### Identifying, among films with (010) faces, a crystal with a given electron affinity

The question is which of 11 films with (010) faces has an electron affinity of 4.13 eV, within 0.10 eV. The electron affinity is calculated with HSE06@PBE in GPAW, one candidate at a time. The crystal structures used in these calculations had previously been relaxed with PBEsol.

For each candidate, the band gap had already been calculated. These values are as follows.

```
candidate,crystal structure,film,band gap (eV)
Si2As2O(010),Cmc2_1,12.6 Å,1.1
GaInAsP(010),Cm,4.1 Å,2.3
AlGaInN3(010),Cm,9.7 Å,2.4
Al2In3As2P3(010),Cm,6.1 Å,1.1
Y2HfSiO7(010),Cm,13.8 Å,5.5
LaYO3(010),C2/m,5.7 Å,3.8
AlGaIn2As4(010),Cm,10.4 Å,1.4
Ga2SiGeO7(010),Cm,4.1 Å,3.5
ZnBeTeS(010),Cm,3.9 Å,3.9
SrCaSn(010),Pnma,10.3 Å,0.6
AlIn2N3(010),Imm2,20.3 Å,1.5
```

The choice was guided by earlier results for films with (010) faces, in which a larger band gap usually accompanied a smaller electron affinity. For AlGaIn2As4(010), the first crystal calculated, the electron affinity is 3.95 eV. This is too low, so a crystal with a smaller band gap is taken next: Si2As2O(010), with a band gap of 1.1 eV. It gives 4.18 eV. Its result meets the target of 4.13 eV within the tolerance, which identifies it as the crystal sought.